The question here is what biaxial strain in the (0001) plane brings the minimum direct gap of SiC (P6_3mc) to 3.378 eV, to within 0.008 eV. Calculations with PBE in PySCF answer it. For this check, the available settings are -3, -2, -1 and 0 %, so the answer has to come from one of those.

Starting at 0 % gives 3.413 eV.

First run: an extreme setting, and the value is too high. There is nothing further out in that direction, so the search moves the other way. -2 % gives 3.320 eV.

A linear estimate gives about -0.8 %. The closest available setting is -1 %, with 3.373 eV.

So -1 % it is, with 3.373 eV, close enough to 3.378 eV. That took three runs.

The table below lists every run so far, oldest first.

```
strain (%),minimum direct gap (eV)
0,3.413
-2,3.320
-1,3.373
```